# Locating a specified formation energy among crystals with the half-Heusler structure

Candidates: 8 crystals with the half-Heusler structure. The formation energy of each is calculated in turn with revTPSS in VASP until one reaches -0.9926 eV/atom within 0.0300 eV/atom. Candidate volumes per atom from earlier calculations are tabulated below.

| candidate | volume per atom (Å³) |
|---|---|
| HfPtSi | 18.348 |
| MnCoS | 12.953 |
| ZrPtSi | 18.728 |
| MnCoTe | 16.048 |
| TiPtSi | 16.662 |
| PdPtSi | 15.145 |
| PtRhSi | 14.679 |
| CoPtSi | 13.462 |

Guide for crystals with the half-Heusler structure: a larger volume per atom mostly means a lower formation energy, according to earlier results.

Candidate 1: TiPtSi. Result: -0.8894 eV/atom. The last value is too high. Moving to a larger volume per atom, the next candidate is HfPtSi, with 18.348 Å³. It gives -0.9680 eV/atom. This is the crystal sought, and the search ends.